The aim is to find the pressure at which VSe2 (CdI2 type) has a Fermi velocity of 2.978 ×10⁵ m/s, within 0.008 ×10⁵ m/s. Each run is a PBEsol calculation in GPAW. The crystal structures were relaxed beforehand with rVV10. A run can be set up at 0, 0.5, 1 and 1.5 GPa, but not at any other setting.

At 1 GPa, the first value is 3.023 ×10⁵ m/s. The value is too high. With only one run the direction is unknown, so the next run is at 0 GPa. It gives 2.900 ×10⁵ m/s.

A straight line through the last two runs reaches the target at about 0.63 GPa. The nearest available setting is 0.5 GPa, which gives 2.974 ×10⁵ m/s. This is within the tolerance. The search is complete.

The following table gives each run in sequence, from first to last.

| pressure (GPa) | mean Fermi velocity (×10⁵ m/s) |
|---|---|
| 1 | 3.023 |
| 0 | 2.900 |
| 0.5 | 2.974 |